Crystals of space group Cm: search by effective hole mass

We search 12 crystals of space group Cm for one with an effective hole mass of 0.394 mₑ, within 0.020 mₑ, and calculate each candidate in turn with r2SCAN in GPAW 26.7.0. The crystal structures used here are relaxed beforehand with PBEsol.

The table below lists the minimum direct gap of each candidate from earlier calculations.

| candidate | minimum direct gap (eV) |
|---|---|
| Al7SbAs2P4 | 1.014 |
| Al2Ga4As5P | 1.467 |
| Na2HgSiTeSe3 | 1.413 |
| RbGeI2Br | 0.859 |
| Ga2InP3 | 1.511 |
| Ga6SbAs2P3 | 0.736 |
| GaAl3N4 | 4.182 |
| GaInP2 | 1.567 |
| AlGaIn4P6 | 1.498 |
| AlGa5As2P4 | 1.792 |
| Al2Ga4AsP5 | 1.829 |
| In4AsP3 | 0.801 |

Earlier results for crystals of space group Cm suggest a rule of thumb. If the minimum direct gap is larger, the effective hole mass is mostly larger as well, and this steers the search. We begin with AlGa5As2P4 and obtain an effective hole mass of 0.222 mₑ. The value falls short, and Al2Ga4AsP5 (minimum direct gap 1.829 eV, which is larger) comes next, giving 0.323 mₑ. We need a higher result, so we take GaAl3N4, with a larger minimum direct gap of 4.182 eV. The calculation gives 0.684 mₑ. After three runs, no remaining candidate has a minimum direct gap between 1.829 eV and 4.182 eV, which is where the results and the search rule put the wanted crystal. The closest result comes from Al2Ga4AsP5, with 0.323 mₑ.